# A target band gap among crystals that contain indium

Among 11 crystals that contain indium I want to find one with a band gap of 1.441 eV, within 0.100 eV. The band gap is computed with HSE06 in VASP 6.6.1 for one candidate after another. Before these calculations, the structures had been relaxed with another method, namely PBEsol.

What I have to start with is the mean atomic mass of each candidate, listed below.

```
candidate,mean atomic mass (u)
GaInSbP (P3m1),84.3
YAlInN3 (P3m1),45.5
MnIn2AgSe3S (Cm),82.7
Al2GaInSb4 (Pmm2),90.7
In6Sb4AsP (P3m1),106.8
ScInSi2O7 (C2/m),29.8
InB3As4 (P-43m),55.9
GaIn4Sb5 (I-4),113.8
ScAlIn2N4 (Pm),44.7
In3Sb2P (P3m1),103.2
InBAsP (Pmm2),57.9
```

I rely on a pattern seen earlier for crystals that contain indium: those with a higher mean atomic mass mostly show a smaller band gap.

Starting with InBAsP, I get 0.000 eV. Since the value lies below the target, I choose a crystal with a lower mean atomic mass. This is ScInSi2O7 (29.8 u), which gives 5.445 eV. From a linear estimate based on the last two results, the target should lie near a mean atomic mass of 50.5 u. The closest remaining candidate is YAlInN3 (45.5 u). It gives 2.707 eV. A linear estimate from the last two runs gives a mean atomic mass of about 52.8 u. The closest candidate still available is InB3As4, at 55.9 u, and it comes out at 0.478 eV. I was aiming for 1.441 eV. By the guiding rule and what I have computed, the mean atomic mass of the crystal I am after should lie between 45.5 u and 55.9 u. None of the remaining candidates sits in that interval, so I end the search. The closest was InB3As4, at 0.478 eV.